# Finding the biaxial strain in the (010) plane at which Ga3InO6 (Cm) reaches a chosen band gap

To see at which biaxial strain in the (010) plane Ga3InO6 (Cm) attains a band gap of 1.650 eV, within 0.008 eV, we run a sequence of calculations with LDA in SIESTA. The structures used here were not relaxed with the same method. They had been relaxed earlier with PBE. We should keep in mind that runs can only be made at the following settings: -3, -2, -1 and 0 %.

Starting at 0 %, we find 1.477 eV. The first run used a setting at one end of the available range, and its value came out too low. Only settings on one side remain, so the next run uses -2 %. It gives 1.609 eV. The straight line through the two most recent results crosses the target close to -2.6 %. So we run at -3 %, the nearest setting, and get 1.645 eV. That lies within the tolerance of the target, so the search ends here.